This entry identifies which of 10 crystals that contain tantalum has a bulk modulus of 205.8 GPa, within 9.0 GPa. It calculates the bulk modulus for one candidate at a time with PET-OMat-S in UPET 0.3.1.

The following table gives the volume per atom of each candidate from earlier calculations.

| candidate | volume per atom (Å³) |
|---|---|
| TaVH (Cm) | 11.409 |
| TaCrN2 (Imm2) | 9.575 |
| TaW4Mo3 (Pm) | 16.524 |
| TaPb2BiS6 (C2/m) | 25.419 |
| Ta8Si7C (Fm-3m) | 16.500 |
| Ta2In3 (P4/m) | 20.426 |
| TaNbMoP3 (Amm2) | 15.531 |
| TaNbN2 (Pmma) | 10.835 |
| TaVC2 (I4_1/amd) | 10.267 |
| Ta8Pt (I4/mmm) | 17.874 |

In earlier results for crystals that contain tantalum, the bulk modulus is mostly lower when the volume per atom is larger. The candidates are chosen with this in mind.

Starting with TaNbN2, the search obtains 337.6 GPa.

The value is too high, so TaW4Mo3, with a larger volume per atom of 16.524 Å³, comes next and gives 258.1 GPa.

The last two results, joined by a straight line, point to a volume per atom of about 20.267 Å³. Ta2In3 (20.426 Å³) lies nearest and gives 104.4 GPa.

A straight line through the last two results puts the target at a volume per atom of about 17.852 Å³. Among the remaining candidates, Ta8Pt comes nearest (17.874 Å³) and gives 199.9 GPa.

This crystal is the one the search looks for, so the search stops here.